To find where the mean nearest-neighbour distance of Ti2N (I4_1/amd) equals 2.025 Å within 0.001 Å, we vary the biaxial strain in the (001) plane and calculate each setting with AM05 in SIESTA. We compute this quantity only at -0.75, 0, +0.75 and +1.5 %.

The first run, at 0 %, gives 2.036 Å. This lies above the target, and one point cannot show how the value changes, so a second run follows at +0.75 %. It gives 2.030 Å. A straight line through the last two runs reaches the target at about +1.37 %. The nearest available setting, +1.5 %, gives 2.025 Å. This result lies within the tolerance, and the search ends.

The table below lists all runs described above in the order in which we performed them.

| strain (%) | mean nearest-neighbour distance (Å) |
|---|---|
| 0 | 2.036 |
| 0.75 | 2.030 |
| 1.5 | 2.025 |